Finding the biaxial strain in the (0001) plane that gives VSnS4 (P3m1) a target strain normal to the plane

The question addressed here is what biaxial strain in the (0001) plane gives VSnS4 (P3m1) a strain normal to the plane of 0.329 %, to within 0.070 %. Each step is a calculation with PBE+D3(BJ), carried out in VASP. The available settings are limited to -1, -0.5, +0.5 and +1 %.

The search begins at +1 %, which yields -0.839 %. It is known that a crystal that is stretched in a plane usually gets thinner across it. As the value at this point was too low, +0.5 % was chosen next and returned -0.531 %.

From a linear estimate the target should lie at roughly -0.90 %. The run is made at -1 %, the closest available setting, and returns 0.606 %. Drawing a straight line through the last two results puts the target near -0.63 %. At -0.5 %, the nearest setting available, the value is 0.309 %. This meets the target within the tolerance, and the search finished after four runs.